# Finding the thickness of a film with (10-10) faces that gives InP (wurtzite) a target electron affinity

We search for the thickness of a film with (10-10) faces that sets the electron affinity of InP (wurtzite) to 3.780 eV within 0.040 eV. Each run uses PBE in CP2K. Calculations are available only at 3.6, 7.2, 10.8 and 14.4 Å.

The first run, at 14.4 Å, gives 4.460 eV.

Starting from the end of the range gives a value that exceeds the target. All remaining settings lie on one side. The next choice is 7.2 Å, giving 4.176 eV.

We are moving in the right direction. The step was too small, so we try 3.6 Å. The result is 3.760 eV.

The target, 3.780 eV, is thus met within the tolerance. In total the search took three runs.